### Choice of share of S replaced by Se for a target density in Al2CdS4 (spinel)

For Al2CdS4 (spinel), the density is to be brought to 3.6 g/cm³, within 0.1 g/cm³, by choice of share of S replaced by Se. Each run is a calculation with PET-MAD-S 1.6 in UPET. The calculations are restricted to the settings 0, 37.5, 62.5, 87.5 and 100 %.

At 87.5 %, the first run yields 4.9 g/cm³. Since the value exceeds the target and one run gives no direction, the next run is at 62.5 %. The result is 4.5 g/cm³.

The linear estimate from the last two runs is about 6 %. The next run is at the nearest setting, 0 %, and gives 3.6 g/cm³. This meets the target 3.6 g/cm³ within the tolerance. The search ends, having taken three runs.